The aim is to establish the biaxial strain in the (001) plane for which the density of La2AlRuO6 (I4/m) lies within 0.01 g/cm³ of 7.36 g/cm³. To this end, runs at several settings were made with PBEsol in Quantum ESPRESSO 7.5. Calculations can be performed only at the following settings: -1, -0.5, 0, +0.5 and +1 %.

A first calculation at 0 % yields 7.27 g/cm³. The value obtained so far is too low. Since stretching a crystal usually lowers its density, the next run is made at −0.5 %, which gives 7.31 g/cm³. A linear estimate from the last two results places the target near −1.13 %. The run is therefore made at −1 %, the closest setting available, and yields 7.36 g/cm³. It agrees with the target of 7.36 g/cm³ within the tolerance, which concludes the search.